**The volume per atom of crystals that contain beryllium: a targeted search**

This page records a search among 11 crystals that contain beryllium for a volume per atom of 16.9 Å³ (tolerance 0.3 Å³). Each candidate was calculated individually with r2SCAN as implemented in VASP.

For every candidate, the mean atomic mass is known beforehand and given below.

| candidate | mean atomic mass (u) |
|---|---|
| Zn3Be2TeS4 (R3m) | 47.0 |
| Be3AsP (Pmm2) | 26.6 |
| Zn3Be2Se4S (R3m) | 56.2 |
| KNaBeF4 (P6_3) | 21.0 |
| ZnBe2H6 (C222) | 9.9 |
| BeSO4 (F-43m) | 17.5 |
| BeAgPt2 (Heusler) | 126.8 |
| Be8S7O (Imm2) | 19.5 |
| MnBeSe2 (P-4m2) | 55.5 |
| Y2BeP2S (P-6m2) | 46.8 |
| Be3InAs2P (P-6m2) | 46.1 |

The selection is guided by earlier results for crystals that contain beryllium: in these, a higher mean atomic mass mostly goes with a larger volume per atom.

A first calculation on Zn3Be2Se4S yields 20.0 Å³. The next candidate is Be3AsP, selected for its lower mean atomic mass of 26.6 u, since the previous value was too high. Its result is 13.9 Å³. Linear estimate from the last two results: a mean atomic mass of about 41.2 u. The closest remaining candidate is Be3InAs2P, at 46.1 u. It gives 17.1 Å³. This is the crystal that was looked for, and the search concludes after three runs.